### Screening of crystals of space group I-4 that contain oxygen for band gap

The search seeks, among 9 crystals of space group I-4 that contain oxygen, one with a band gap of 0.51 eV to within 0.10 eV, calculating each candidate in turn with PBE in VASP 6.6.1.

From earlier calculations, the candidates have the following formation energies.

| candidate | formation energy (eV/atom) |
|---|---|
| ZrSi2GeO8 | -2.41 |
| BaSrTiSnO6 | -2.65 |
| ScTi2TaO8 | -3.05 |
| TaOsSb2O8 | -1.43 |
| BaSrSnPbO6 | -1.95 |
| TaOsBi2O8 | -1.52 |
| TaOsAs2O8 | -1.24 |
| ScTaSi2O8 | -2.87 |
| LiScZrHfO6 | -3.06 |

Candidates are selected according to a trend among crystals of space group I-4 that contain oxygen: earlier results show that a higher formation energy mostly goes with a smaller band gap.

1. Starting with ScTaSi2O8, the result is 3.50 eV.
2. The value is too high. TaOsSb2O8 is calculated next, because its formation energy of -1.43 eV/atom is higher. The result is 0.00 eV.
3. From the last two results, a linear estimate gives a formation energy of about -1.64 eV/atom. The closest candidate left is TaOsBi2O8 (-1.52 eV/atom), which gives 0.00 eV.
4. To raise the result, BaSrSnPbO6, with a lower formation energy of -1.95 eV/atom, is calculated next: 0.48 eV.

At 0.48 eV, BaSrSnPbO6 meets the target of 0.51 eV in four runs.